Finding the shear strain between [010] and [100] that gives Ta3NbN4 (C2) a prescribed mean nearest-neighbour distance

The mean nearest-neighbour distance of Ta3NbN4 (C2) is to be brought to 2.192 Å, with a tolerance of 0.001 Å, by varying the shear strain between [010] and [100]. All values are obtained from PBEsol calculations in VASP 6.6.1. Calculations can be carried out at the following settings only: 0, +1.12, +2.25 and +3.38 %.

A first run is made at 0 %, and a value of 2.205 Å is obtained.
At the first setting, which lies at one end of those available, the value is too high. It follows that the next candidate is +1.12 %. This run gives 2.200 Å.
If the last two points are joined by a straight line, the target is met at roughly +2.9 %. At +3.38 %, the nearest setting that can be used, the result is 2.185 Å.
Drawing a straight line through the two most recent results places the target at about +2.3 %. The calculation is carried out at +2.25 %, the setting closest to this, giving 2.192 Å.
This value is accepted, as it lies within the tolerance of the target.

In the table that follows, the runs are reproduced in the sequence in which they were carried out.

```
strain (%),mean nearest-neighbour distance (Å)
0,2.205
1.12,2.200
3.38,2.185
2.25,2.192
```